Which of 11 films with (010) faces that contain oxygen has an electron affinity of 3.498 eV, within 0.060 eV? The electron affinity is calculated with PBE in VASP, one candidate at a time. The geometries come from an earlier relaxation with PBEsol. Earlier calculations provide the band gap for each candidate, as listed in the table.

```
candidate      crystal structure    film  band gap (eV)
Hf3SiO8(010)                Cmmm   9.9 Å           2.18
Ge2N2O(010)               Cmc2_1   5.8 Å           1.54
Sr2ZnWO6(010)             P2_1/c  11.2 Å           2.21
TaAlO4(010)                 Pbcn  16.9 Å           3.32
BaSr4O5(010)                Immm  10.4 Å           2.33
Si2N2O(010)               Cmc2_1   8.3 Å           3.02
MgZnCdO3(010)                 Cm  10.0 Å           1.31
TaNbO5(010)                   Cm   7.7 Å           2.43
GeSnO4(010)                 Cmmm   9.8 Å           0.96
AuBiO3(010)                 Ama2  19.8 Å           0.72
Ge2PNO(010)                   Cc  12.4 Å           1.33
```

Earlier results for films with (010) faces that contain oxygen show that those with a larger band gap mostly have a smaller electron affinity. This guides the choice of candidate.

1. We start with Ge2PNO(010). The calculated electron affinity is 4.312 eV.
2. The value exceeds the target. A larger band gap is called for. Sr2ZnWO6(010) has 2.21 eV and gives 3.805 eV.
3. By a straight line through the last two results, the target needs a band gap of about 2.74 eV. We pick Si2N2O(010), whose band gap of 3.02 eV is closest. It gives 3.513 eV.

This crystal meets the target of 3.498 eV. No more candidates need testing.